Mean nearest-neighbour distance of LaYAl2O6 (P4/mmm) as a function of strain along [001] under uniaxial stress

For LaYAl2O6 (P4/mmm), the strain along [001] under uniaxial stress is sought that gives a mean nearest-neighbour distance of 2.0092 Å to within 0.0007 Å. Each setting is evaluated with PBEsol in VASP 6.6.1. Because the runs were restricted to -1.6, -0.8, 0, +0.8 and +1.6 %, intermediate settings are not considered here.

The search begins at 0 %, where the result is 2.0136 Å. As the result is too high and stretching a crystal usually moves its atoms apart, the search moves to -1.6 %. That run gives 2.0039 Å.

A linear estimate based on the last two results gives about -0.73 %. At -0.8 %, the nearest available setting, the value is 2.0088 Å. With this value inside the tolerance, no further runs are needed.

In order of execution, the runs are summarized in the table below.

| strain (%) | mean nearest-neighbour distance (Å) |
|---|---|
| 0 | 2.0136 |
| -1.6 | 2.0039 |
| -0.8 | 2.0088 |